**Screening crystals of space group P-6m2 that contain iodine by mean nearest-neighbour distance**

The target is a mean nearest-neighbour distance of 3.3484 Å, with a tolerance of 0.0500 Å. We compute candidates from 13 crystals of space group P-6m2 that contain iodine one after the other, using PBEsol in VASP.

We start from the mean atomic mass, which is known for all candidates:

```
candidate,mean atomic mass (u)
Ti2IN,59.16
Zn2SbI,94.86
CsSr2AsI2,106.15
CaCdAsI,88.58
Tl3IBr2,149.97
NaSr2AsI2,87.83
ScCu2IN2,54.49
Ag3IBr2,101.72
ScV2IN2,50.29
Mg2MoIN2,49.91
Cu2IN,67.00
ScNbI2N2,69.95
In3IBr2,105.19
```

The choice follows a trend seen in earlier results for crystals of space group P-6m2 that contain iodine. Those with a higher mean atomic mass mostly also have a larger mean nearest-neighbour distance.

The first candidate is ScNbI2N2, and its mean nearest-neighbour distance comes out as 2.2685 Å.

To raise the result, we pick Tl3IBr2, whose mean atomic mass is higher at 149.97 u. The calculation gives 3.3089 Å.

This crystal is the one the search looks for, and the search ends after two runs.